Find the strain along [1-100] under uniaxial stress for which the uniaxial stress of YSc2N3 (P-3m1) equals −5.83 GPa, within 0.60 GPa. The calculations use PBEsol and run in SIESTA. Calculations are available only at -1.6, -0.8, +0.8 and +1.6 %.

The first setting is −0.8 %. The value there is −2.78 GPa.

We have a value that is too high. It is known that more stretching needs more tensile stress. This points to −1.6 % as the next setting. That run gives −5.69 GPa.

The target of −5.83 GPa is reached within the tolerance. The search ends after two runs.